Goal: find the strain along [100] under uniaxial stress at which Al2SiO5 (P-1) has an effective hole mass of 2.44 mₑ, within 0.01 mₑ. We use r2SCAN calculations in VASP. Values are available at -2.4, -1.6, -0.8 and 0 %. Other settings have no entries.

At 0 %, the first run gives 2.41 mₑ.
At the end setting of the first run, the value was too low. So the search can only move one way. −0.8 % comes next, with a result of 2.44 mₑ.
The result is within the tolerance, so no further run is needed.